Tuning the volume per atom of Ni6Cu2PdSn3 (P-3m1) by biaxial strain in the (0001) plane

For Ni6Cu2PdSn3 (P-3m1), the question is which biaxial strain in the (0001) plane gives a volume per atom of 13.352 Å³, with a tolerance of 0.030 Å³. The runs use PET-OMat-S in UPET. Calculations are available only at -4.5, -3, -1.5 and 0 %.

The search begins at 0 %, which gives 13.600 Å³. So far the value is too high. It is known that stretching a crystal usually gives it more volume, and this points to −1.5 % as the next setting. The calculation there gives 13.348 Å³. Since the value is now within the tolerance, no further runs are needed. The search took two runs in all.